At which pressure does ScNbO4 (P-4m2) have a density of 5.7 g/cm³, to within 0.1 g/cm³? Calculations with PBEsol in GPAW are used to answer this. We can run the calculations at 0, 5, 10 and 20 GPa, and at no other settings.

The first run, at 0 GPa, gives 5.4 g/cm³. So far the result is too low. It is known that pressure raises the density. Following this, the search moves to 5 GPa and obtains 5.5 g/cm³.

Next comes 10 GPa, further along the same direction, because the last step was too small. The result is 5.7 g/cm³. With this result inside the tolerance, no further runs are needed.